The question was at which pressure the density of AlGaSbAs (P3m1) would be 4.611 g/cm³, with a tolerance of 0.006 g/cm³. It was answered by runs with PBE in CP2K 2026.2. Only the settings 0, 0.5, 1 and 1.5 GPa were open to calculation.

The run at 1.5 GPa came first and gave 4.653 g/cm³.

The result up to this point was too high. Because pressure raises the density, the setting was changed to 1 GPa. This gave 4.614 g/cm³.

This met the tolerance, and the search stopped after two runs.